Calculations with Quantum ESPRESSO 7.5 at the AM05 level are applied to 9 crystals of space group I-4m2, one at a time, to find a crystal whose volume per atom is 14.34 Å³ within 0.80 Å³. The table below gives the mean atomic mass of each candidate, which is known beforehand.

```
candidate,mean atomic mass (u)
Zn2CdO3,49
Cd2HgTe3,135
In3Sb2As,110
ScTaO4,48
In3AsP2,80
ZnCd2Te3,112
TaAlO4,45
CaZn2O3,36
MgZn2O3,34
```

Among crystals of space group I-4m2, earlier results indicate that a higher mean atomic mass mostly goes together with a larger volume per atom, which served as a guide in selecting the next candidate.

The search starts with In3Sb2As, for which the calculation gives 32.65 Å³.

As the result exceeds the target, the search turns to a crystal with a lower mean atomic mass, namely ScTaO4 (48 u), and obtains 13.16 Å³.

A straight line through the last two points indicates a mean atomic mass of about 52 u, and Zn2CdO3, whose mean atomic mass of 49 u is the nearest among the rest, returns 13.21 Å³.

Because the last value is too low, In3AsP2 is chosen next for its higher mean atomic mass of 80 u, yielding 26.44 Å³.

In this case the search was unsuccessful. Its guiding rule and the data gathered indicate that the wanted crystal would have a mean atomic mass between 49 u and 80 u. Because no untested candidate lies within that interval, the search stopped at this point, with Zn2CdO3's value of 13.21 Å³ as the nearest result.